The aim is to determine the biaxial strain in the (10-10) plane at which the density of Ti4W5 (P-3m1) reaches 13.05 g/cm³ to within 0.02 g/cm³. The question is addressed through calculations with PET-OMAD-S in UPET. Runs were possible at -2, -1, 0, +1 and +2 % only, and the discussion below is confined to these settings.

The first calculation, at 0 %, gives 13.14 g/cm³.
At +2 %, the calculation gives 12.97 g/cm³. This setting was selected because the preceding value was too high and because stretching a crystal usually lowers its density.
A straight line through the last two results reaches the target at about +1.1 %. The nearest available setting is +1 %, which gives 13.06 g/cm³.
As this value is within the tolerance of the target, the search is concluded, having required three runs in total.